The task is to find the biaxial strain in the (0001) plane at which ZnSiN2 (P3m1) has a band gap of 2.77 eV, to within 0.01 eV. The calculations use PBE0@PBE in GPAW. All structures had been relaxed beforehand with PBE. The calculations can be set up for the following settings and no others: 0, +0.75, +1.5 and +2.25 %.

We start at +0.75 % and obtain 2.70 eV. The result falls short of the target. A second run at +1.5 % is needed to see the trend, and it yields 2.63 eV. A straight line through the last two runs reaches the target at about 0.00 %. The nearest available setting is 0 %, which gives 2.77 eV. The value is close enough to the target, so the search ends after three runs.